The task is to find the pressure at which Al2GaInN4 (I-4) has an electronic permittivity of 5.558, to within 0.009. Calculations with PBEsol, run in the unnamed code, are used for this. Only the settings 0, 2.5, 5, 7.5 and 10 GPa can be computed.

The first run, at 2.5 GPa, gives 5.631. With the value above the target and no trend yet known, the next run is at 7.5 GPa. It yields 5.539. The target lies between the results at 2.5 GPa and 7.5 GPa, so the next run is at 5 GPa, between the two. It gives 5.583. Results for the neighbouring settings 5 GPa and 7.5 GPa enclose the target of 5.558, but no available setting lies within the tolerance. The best result is that of 7.5 GPa: 5.539. A linear estimate places the target at about 6.4 GPa.